The band gap is to be calculated, candidate by candidate, for 15 crystals that contain barium until one matches 0.80 eV within 0.10 eV. All runs use r2SCAN in VASP 6.6.1. Earlier calculations give the formation energy of each candidate:

| candidate | structure | formation energy (eV/atom) |
|---|---|---|
| BaRuO3 | P6_3/mmc | -2.05 |
| BaSrCo2O6 | P4/mmm | -1.93 |
| BaSrNb2O6 | P4/mmm | -3.16 |
| Ba3CdO4 | Amm2 | -2.34 |
| BaAlGeF | P4/nmm | -1.91 |
| BaCaScNbO6 | R3 | -3.42 |
| Ba2ZrTiO6 | Pmm2 | -3.54 |
| Ba2GaOsO6 | Fm-3m | -2.26 |
| BaTiB2O6 | R-3 | -3.07 |
| Ba3Ca | P6_3/mmc | 0.04 |
| Ba2ScTaO6 | Pmm2 | -3.47 |
| Ba3Mn2O8 | R-3m | -2.59 |
| BaSrBi2O6 | Cm | -2.02 |
| Ba2CuCl2O2 | I4/mmm | -2.36 |
| BaSrPt10 | P6/mmm | -0.58 |

Guided by earlier results for crystals that contain barium, in which the band gap is mostly smaller where the formation energy is higher, the search proceeds accordingly.

The search begins with Ba2ScTaO6. Its calculated band gap is 1.74 eV.

To lower the result, the search moves to a higher formation energy with Ba3Mn2O8 (-2.59 eV/atom), which gives 1.63 eV.

The result exceeds the target. We turn to BaSrCo2O6, whose formation energy is higher at -1.93 eV/atom, and obtain 0.00 eV.

A linear estimate from the last two results places the target near a formation energy of -2.25 eV/atom. The closest remaining candidate, Ba2GaOsO6 at -2.26 eV/atom, yields 0.76 eV.

The search concludes with this crystal, which matches the target.